A minimum direct gap of 0.812 eV, within 0.040 eV, is wanted from one of 10 crystals that contain selenium. Calculations with PBE in VASP test the candidates one after another. All crystal structures had been relaxed with PBEsol before these calculations. The table gives the known mean atomic mass of each candidate.

```json
[
  {"candidate": "Ga2Tl2Te3Se", "structure": "Fmm2", "mean atomic mass (u)": 126},
  {"candidate": "PtSn3SeS7", "structure": "R3m", "mean atomic mass (u)": 71},
  {"candidate": "Sc2GeTe3Se", "structure": "Imm2", "mean atomic mass (u)": 89},
  {"candidate": "PdPtSe2S2", "structure": "P2_1/c", "mean atomic mass (u)": 87},
  {"candidate": "Sn4TeSe4S3", "structure": "P3m1", "mean atomic mass (u)": 85},
  {"candidate": "Cu4SeO", "structure": "P-43m", "mean atomic mass (u)": 58},
  {"candidate": "Al6SeC3S2", "structure": "P31m", "mean atomic mass (u)": 28},
  {"candidate": "Pb6SeS5", "structure": "C2/m", "mean atomic mass (u)": 124},
  {"candidate": "Bi4Te3Se3", "structure": "Pm", "mean atomic mass (u)": 146},
  {"candidate": "Pb5SeS4", "structure": "R-3m", "mean atomic mass (u)": 124}
]
```

A guide for crystals that contain selenium: when the mean atomic mass is higher, the minimum direct gap is mostly smaller. Earlier results show this. Pb5SeS4 is tried first. Its minimum direct gap is 0.281 eV. This lies below the target. We move to a lower mean atomic mass and pick PdPtSe2S2 (87 u). It gives 0.729 eV. The last two results, joined by a straight line, point to a mean atomic mass of about 80 u. Nearest among the remaining crystals is Sn4TeSe4S3, with 85 u. Its result is 0.670 eV. The result for Sn4TeSe4S3 went the wrong way. The mean atomic mass does not fully control the result. The search continues. Since the value is too low, the next candidate has a lower mean atomic mass. That is PtSn3SeS7, with 71 u. Its result is 0.793 eV. The target was 0.812 eV, and this crystal meets it. We stop after four runs.